The share of K replaced by Cs is varied until the longitudinal speed of sound of KCl (rock salt) comes to 3.40 km/s, within 0.07 km/s. The runs use PBEsol in Quantum ESPRESSO. The search is limited to the settings 0, 25, 75 and 100 %, since runs are possible there and nowhere else.

The first setting is 100 %, and it gives 2.63 km/s. The result of the first run, taken at an end of the available settings, is too low. This leaves the settings on one side only. With 25 %, the calculation gives 3.45 km/s. That meets the target within the tolerance, so the search finishes with two runs.